To answer at which strain along [010] under uniaxial stress the volume per atom of CoRu (C2/m) reaches 12.455 Å³ within 0.005 Å³, runs with MACE-MPA-0 in MACE are carried out. Within this work, runs are possible at 0, +0.75, +1.5 and +2.25 % and at no other settings.

The first run, at 0 %, gives 12.346 Å³. It is known that stretching a crystal usually gives it more volume. With the present value too low, the next run therefore uses +1.5 %, which yields 12.419 Å³. According to a linear estimate from the last two runs, the target lies near +2.24 %. The closest available setting, +2.25 %, gives 12.453 Å³. The tolerance is satisfied at this point, which concludes the search.